**Finding the biaxial strain in the (0001) plane at which In2S3 (P-3m1) attains a chosen in-plane stress**

The aim here is to find at which biaxial strain in the (0001) plane the in-plane stress of In2S3 (P-3m1) comes to −3.118 GPa, within 0.300 GPa. I answer this with PET-OMat-S+D3(BJ) calculations in UPET 0.3.1. Calculations can be carried out only at the following settings: -2, -1, +1 and +2 %.

My first run used +2 % and gave a value of 2.579 GPa. Given that more stretching needs more tensile stress, and that the value so far was too high, the appropriate next setting was −1 %. At this setting I found −1.423 GPa.

A straight line through the last two runs reaches the target at about −2.3 %. The nearest available setting is −2 %, which gave −3.006 GPa. With this value inside the tolerance, I stopped the search after three runs in total.

The table below lists all the runs described above in the order in which I carried them out.

```
strain (%)  in-plane stress (GPa)
2                           2.579
−1                         −1.423
−2                         −3.006
```